Transverse strain of Si2GeO6 (C2) as a function of strain along [100] under uniaxial stress

For Si2GeO6 (C2), we look for the strain along [100] under uniaxial stress that gives a transverse strain of -0.123 % within 0.030 %. The transverse strain is calculated with PBE, using VASP 6.6.1. Only the following settings can be used in a run: -1.5, -0.75, +0.75 and +1.5 %.

Run 1 is at +1.5 % and gives -0.270 %. The next run uses -0.75 % and gives 0.118 %. This choice follows from two facts: the value so far is too low, and a crystal that is stretched in one direction usually shrinks across it. The linear estimate from the last two runs is about +0.65 %. At +0.75 %, the nearest available setting, the result is -0.137 %. This is within the tolerance, so the search ends.